The task is to find, among 11 crystals of space group I4/mmm that contain sulfur, a crystal with a density of 4.671 g/cm³ give or take 0.090 g/cm³. We work through the candidates one by one, using PBE in VASP.

The mean atomic mass of the candidates is already available and is listed here.

| candidate | mean atomic mass (u) |
|---|---|
| CaMg2Sn2S5 | 48.6 |
| Ba2HfS4 | 83.1 |
| Mg2Sn2PbS5 | 65.4 |
| ZnSn3Se2S2 | 80.4 |
| Sc2VS4Cl2 | 37.8 |
| Zn2SnS3 | 57.6 |
| Mg4Te2SeS | 57.9 |
| Ga2AgS4 | 53.7 |
| In2AgS4 | 66.5 |
| NaAgS | 54.3 |
| In2TeS2 | 84.3 |

Among crystals of space group I4/mmm that contain sulfur, a higher mean atomic mass usually goes with a higher density, according to earlier results. This helps us decide which candidate to try next.

1. We begin with ZnSn3Se2S2, which gives 5.462 g/cm³.
2. The result is above the target. We therefore move to a lower mean atomic mass and try In2AgS4 (66.5 u), which gives 4.684 g/cm³.

With that, this crystal meets the target of 4.671 g/cm³, and no further candidates need checking.